Finding the pressure that gives KNO3 (R3m) a target minimum direct gap

This search asks which pressure gives KNO3 (R3m) a minimum direct gap of 2.870 eV, within 0.007 eV. The calculations are done with PBEsol in Quantum ESPRESSO. Runs can be done at 0, 4, 8 and 16 GPa, but not at any setting in between or beyond.

We start at 4 GPa and get 2.988 eV. We are above the target, and with only one run we cannot say which way to go. Trying 0 GPa gives 3.015 eV.

This took us further from the target, so we switch sides and run at 8 GPa. The result is 2.934 eV. A linear estimate from the last two runs points to about 14.3 GPa. We use 16 GPa, the nearest setting we can run, and obtain 2.873 eV. That meets the target of 2.870 eV. The search is complete after four runs.